We search for the share of B replaced by Al that brings the density of GaBP2 (R3m) to 3.5 g/cm³, within 0.1 g/cm³, using PBE calculations in the unnamed plane-wave code. Runs can be made at 0, 33.3, 66.7 and 100 % and at no other settings.

At 100 %, the first run yields 3.2 g/cm³. With the value of the first run too low at the extreme setting, the search can proceed in one direction only. It continues with 33.3 %, giving 3.5 g/cm³. This lies within the tolerance, and the search is complete.